**Mean nearest-neighbour distance of GaS (single layer) as a function of biaxial strain in its plane**

The question is which biaxial strain in its plane brings the mean nearest-neighbour distance of GaS (single layer) to 2.3956 Å, within 0.0030 Å. It is answered with PET-OMat-S in UPET 0.3.1. Values are available at 0, +1.2, +2.4 and +3.6 %. Other settings have no entries.

First run: at 0 %, 2.3630 Å.

The last value was too low. It is known that stretching a crystal usually moves its atoms apart. The next run therefore uses +1.2 %, and the result is 2.3764 Å.

A straight line through the last two runs reaches the target at about +2.9 %. The nearest available setting is +2.4 %. It gives 2.3900 Å.

Moving further in the same direction, we run at +3.6 %. This gives 2.4039 Å.

The search ends without a match. The target, 2.3956 Å, falls between the results for +2.4 % and +3.6 %. These are neighbouring settings, but neither is close enough. +2.4 % comes closest, at 2.3900 Å. Linear interpolation puts the target near +2.9 %.